**Tuning the maximum zone-centre phonon frequency without LO shift of TiS2 (Fd-3m) through the pressure**

The question was what pressure brings the maximum zone-centre phonon frequency without LO shift of TiS2 (Fd-3m) to 400 cm⁻¹, give or take 2 cm⁻¹. I searched for the answer with PBE in GPAW. Any run I do has to be at one of 0, 2, 4, 6 and 8 GPa, as no other settings are possible.

My first run, at 0 GPa, gave 368 cm⁻¹.
The value from my first run was too low, and that run had used the last setting available in that direction. That left one side only, so I tried 2 GPa and got 379 cm⁻¹.
The last two runs, joined by a straight line, point to about 5.8 GPa. I went with 6 GPa, the closest I could do, which gave 400 cm⁻¹.
That falls within the tolerance, so I did not need further runs. It took three runs in all.